### The pressure at which AuSn (NiAs type) reaches a target c-axis Drude plasma energy

The question here is which pressure sets the c-axis Drude plasma energy of AuSn (NiAs type) to 6.975 eV, within 0.006 eV, and we answer it with PBEsol calculations in the unnamed plane-wave code. Only the settings 0, 2, 4 and 6 GPa are open to calculation.

We start at 0 GPa and obtain 6.908 eV.
A first result below the target at the outermost setting leaves only one direction open. The search therefore turns to 4 GPa and finds 6.978 eV.
This lies within the tolerance of the target, so the search ends.